This entry seeks the biaxial strain in the (001) plane at which VC (rock salt) has a strain normal to the plane of −0.4 %. A deviation of 0.1 % is accepted. The runs use r2SCAN in VASP 6.6.1. The permitted settings are -1.6, -0.8, +0.8 and +1.6 %. Runs at other settings are not possible.

The first run, at +1.6 %, gives −0.7 %. It is known that a crystal that is stretched in a plane usually gets thinner across it. The value reached so far is too low. The next run therefore uses −0.8 %. Its result is 0.4 %. The last two runs define a straight line. It meets the target at about +0.95 %. At +0.8 %, the nearest setting, the value is −0.4 %. The tolerance is met. The search is complete after three runs.